Searching crystals that contain germanium for a target longitudinal speed of sound

This record asks which of 8 crystals that contain germanium has a longitudinal speed of sound of 3.7 km/s, to within 0.1 km/s. The longitudinal speed of sound is calculated for one candidate at a time with SevenNet-0 in SevenNet 0.13.0.

Values of volume per atom from earlier calculations are listed for every candidate below.

| candidate | volume per atom (Å³) |
|---|---|
| ZnGeAs2 (I-42d) | 23.5 |
| SiGeO4 (I-4) | 16.1 |
| TiGe2O6 (C2) | 16.4 |
| TiCu4GeSe6 (Cm) | 22.3 |
| Ru2SiGe (P2_1) | 14.1 |
| MgGeO3 (Cm) | 11.3 |
| Ge3C5 (P-43m) | 10.2 |
| W2Si3Ge (Amm2) | 14.1 |

The choice was guided by earlier results for crystals that contain germanium: where the volume per atom is larger, the longitudinal speed of sound is mostly lower.

Starting with MgGeO3, the calculated longitudinal speed of sound is 6.0 km/s.

With the result too high, the next choice is TiGe2O6, which has a larger volume per atom (16.4 Å³). The calculation gives 3.6 km/s.

As this is close enough to the target of 3.7 km/s, no further crystals were examined.